Among 10 films with (11-20) faces, one is sought whose ionisation energy equals 4.24 eV, to within 0.04 eV. Candidates are calculated one after another with PBE, using CP2K 2026.2. The crystal structures used in these calculations had previously been relaxed with PBEsol.

The table below lists the band gap of every candidate, taken from earlier calculations.

| candidate | crystal structure | film | band gap (eV) |
|---|---|---|---|
| CaAlInO4(11-20) | R3m | 8.5 Å | 2.0 |
| Cs2NaBr3(11-20) | P-3m1 | 7.1 Å | 3.6 |
| Sc2TeSeO(11-20) | R3m | 5.5 Å | 1.4 |
| MgZnSe2(11-20) | – | 10 Å, Se at the surface | 2.3 |
| Ge(11-20) | R-3 | 12.3 Å, H-capped | 0.3 |
| B3BiSbAs(11-20) | P3m1 | 7.3 Å | 0.3 |
| In2SbP(11-20) | R3m | 6.6 Å | 0.3 |
| Mg5Zn5Te4Se6(11-20) | – | 10 Å, Te at the surface | 2.3 |
| Si2Ge(11-20) | P3m1 | 5.9 Å, H-capped | 1.6 |
| Al2Ga2InAs5(11-20) | R3m | 8.1 Å | 1.0 |

Earlier results for films with (11-20) faces show that those with a larger band gap mostly have a higher ionisation energy, and this tendency guides the choice of candidates.

The first candidate is Al2Ga2InAs5(11-20), and its ionisation energy comes out at 5.07 eV. As the result is too high, Ge(11-20) is chosen next, its band gap of 0.3 eV being smaller. It produces 4.24 eV. This crystal is therefore the one sought, and the search concludes.